## Search of films that contain nitrogen for a set value of band gap

This section records a search among 12 films that contain nitrogen for one with a band gap of 1.40 eV, with a tolerance of 0.06 eV. Candidates are calculated one after another with PW91 using SIESTA 5.4.2.

The following table lists the mean nearest-neighbour distance of the candidates, drawn from calculations carried out earlier.

```
candidate            crystal structure                    film  mean nearest-neighbour distance (Å)
LaCuNCl(11-20)                     R3m                   8.0 Å                                 2.02
Zr2CN(11-20)                      R-3m                   4.9 Å                                 2.26
Al2PN(11-20)                       R3m                   6.9 Å                                 1.99
Ga5In3Bi2N10(11-20)                  –  8 Å, Bi at the surface                                 2.00
Li2SnN2(10-11)                   P-3m1                   7.6 Å                                 2.15
HfTiN(100)                      Pmn2_1                   6.3 Å                                 2.04
TiGaN2(001)                          –  8 Å, Ti at the surface                                 2.11
In2PN(11-20)                      P3m1                   9.7 Å                                 2.27
GaInN2(11-20)                        –  8 Å, In at the surface                                 1.99
Al2Ga5In3N10(11-20)                  –  8 Å, Al at the surface                                 1.93
GaN(001)                             –  8 Å, Ga at the surface                                 2.11
LaVN2F2(110)                      Imma                  10.7 Å                                 1.89
```

Earlier results for films that contain nitrogen show that those with a larger mean nearest-neighbour distance mostly have a smaller band gap. This trend, which holds for films that contain nitrogen, guides the choice of candidates. For Al2Ga5In3N10(11-20), the first candidate, the band gap comes out at 1.05 eV. Since the result falls short of the target, LaVN2F2(110) is chosen next for its smaller mean nearest-neighbour distance of 1.89 Å. Its value is 1.41 eV. This is the crystal sought, as its value is close enough to 1.40 eV.